Which of 12 crystals that contain lead has a minimum direct gap of 0.93 eV, within 0.05 eV? Runs with PBEsol in Quantum ESPRESSO test one candidate at a time. The crystal structures were relaxed beforehand with rev-vdW-DF2, a different method.

For every candidate, the mean atomic mass is known in advance. It is listed below.

```
candidate  structure  mean atomic mass (u)
PbS           P6_3mc                 119.6
Sn7PbO8           Cm                  72.9
PbS        rock salt                 119.6
SnPbO2          Pma2                  89.5
PbS             Cmcm                 119.6
MgCdPb2O4       P4mm                  76.9
PbZrO3          P4mm                  69.3
HgPbSeS       P6_3mc                 129.7
Mg2CdPbO4       P4mm                  54.0
MgPbS2           R3m                  73.9
ZnPbS2         P-6m2                  84.2
PbSnS2        Pmc2_1                  97.5
```

Guide for the search: in earlier results for crystals that contain lead, the minimum direct gap is mostly smaller where the mean atomic mass is higher. PbS (P6_3mc) is calculated first. The minimum direct gap is 0.59 eV. Below the target. Next candidate: SnPbO2, with a lower mean atomic mass of 89.5 u. Result: 1.79 eV. Above the target. Next candidate: PbSnS2, with a higher mean atomic mass of 97.5 u. Result: 0.90 eV. It meets the target of 0.93 eV within the tolerance. The search stops after three runs.